In this example we want to find the share of Li replaced by Ag at which the density of Li2PdH2 (I4/mmm) comes to 8.124 g/cm³, within 0.300 g/cm³. We answer this with calculations using r2SCAN in VASP. Only 0, 25, 50, 75 and 100 % are available as settings for the runs, and any answer must be chosen from among them.

To get started, we calculate at 25 % and obtain 5.592 g/cm³. The value falls short of the target, but we need a second point to see the trend. At 0 % we obtain 4.174 g/cm³. Using a straight line through the last two points, we estimate that the target lies at about 70 %. The run at 75 %, the nearest available setting, yields 8.111 g/cm³. This is close enough to 8.124 g/cm³ to count as a match, so no further runs are needed. In total we made three runs.

Before moving on, let us collect the runs we have just described in one table, keeping the order in which they were done.

\begin{tabular}{lr}
\hline
share replaced (\%) & density (g/cm³) \\
\hline
25 & 5.592 \\
0 & 4.174 \\
75 & 8.111 \\
\hline
\end{tabular}